I wanted to find the biaxial strain in the (001) plane at which ZrO2 (I4_1/amd) has a density of 4.708 g/cm³, give or take 0.008 g/cm³, and used SCAN in VASP to get there. My runs are limited to -1.5, 0, +1.5 and +3 %, with nothing in between.

First I tried 0 %. That gives 4.760 g/cm³. The current value is too high. I went to +3 % because stretching a crystal usually lowers its density, and that run returned 4.644 g/cm³. A linear estimate from the last two runs gives roughly +1.3 %, so the next run was at +1.5 %, the closest I can do, with 4.704 g/cm³. That falls inside the tolerance, and the search took three runs in total.